The question was which biaxial strain in the (001) plane brings the volume per atom of FeSbO2F2 (C2/c) to 12.681 Å³, give or take 0.030 Å³. I answered it with PBEsol runs in GPAW. Keep in mind that the settings are limited to -1.6, -0.8, 0, +0.8 and +1.6 %.

The first run, at 0 %, gave 12.976 Å³. So far the value is too high. Since stretching a crystal usually gives it more volume, the next setting should be -0.8 %. It gives 12.836 Å³.

From the last two runs, a linear estimate gives roughly -1.69 %. So I ran -1.6 %, the nearest setting. That gave 12.700 Å³. This lies within the tolerance of the target. The search took three runs.